At which pressure does the lattice parameter a of HfAl2PbO6 (P4/mmm) reach 3.6750 Å, within 0.0020 Å? Calculations with PET-OMat-S+D3(BJ) in UPET 0.3.1 answer this. The possible settings are 0, 2, 4 and 6 GPa. Values between them were not calculated.

The search starts at 2 GPa. This gives 3.6857 Å.

The last result was too high. In general, pressure usually shortens the lattice parameters. This led to 6 GPa as the next setting, with a result of 3.6646 Å.

By a linear estimate, the target lies at about 4.0 GPa. The run is made at 4 GPa, the nearest possible setting. It yields 3.6749 Å.

The result lies within the tolerance. No further runs were needed.